We want to find the biaxial strain in the (001) plane at which SiC3 (P-4m2) has a density of 3.386 g/cm³, give or take 0.010 g/cm³. The runs use PBEsol in Quantum ESPRESSO. For this question the available settings are -2, -1, 0, +1 and +2 %. Intermediate values cannot be run.

The first run, at 0 %, gives 3.357 g/cm³.

The result so far is too low, and stretching a crystal usually lowers its density. On that basis the search continues with −1 %, which returns 3.411 g/cm³.

Settings −1 % and 0 % bracket the target of 3.386 g/cm³, but neither result lies within the tolerance, and there is no available setting between them. The best we can report is −1 %, which gave 3.411 g/cm³. Linear interpolation between the two places the target at about −0.5 %.